Calculations with LDA in GPAW 26.7.0 are used to search 9 crystals that contain indium for one with a band gap of 0.4 eV, within 0.1 eV. Only one candidate is calculated at a time. The calculations were performed on structures previously relaxed with PBEsol. For all candidates, the mean atomic mass is known in advance. The values are as follows.

```
candidate    structure  mean atomic mass (u)
Al3Ga2InSb6         Pm                  88.8
In2HgSe4           I-4                 106.6
VInO4         I4_1/amd                  38.3
GaInTe2         I4/mcm                 109.9
KInS2            I-42d                  54.5
ScAl2InO6          R32                  31.0
Al3Ga2InN6        P3m1                  34.9
InBi            P4/nmm                 161.9
InCu              P3m1                  89.2
```

The selection is guided by earlier results for crystals that contain indium, in which a higher mean atomic mass mostly accompanies a smaller band gap. The first candidate chosen is GaInTe2. Its band gap is calculated as 0.0 eV. The value lies below the target. A candidate with a lower mean atomic mass is therefore needed, and InCu, with 89.2 u, is calculated, giving 0.0 eV. This is too low, so a crystal with a lower mean atomic mass is taken next: Al3Ga2InSb6, whose mean atomic mass is 88.8 u. It gives 0.4 eV. The value of 0.4 eV for Al3Ga2InSb6 is close enough to the target, so no further candidates are calculated.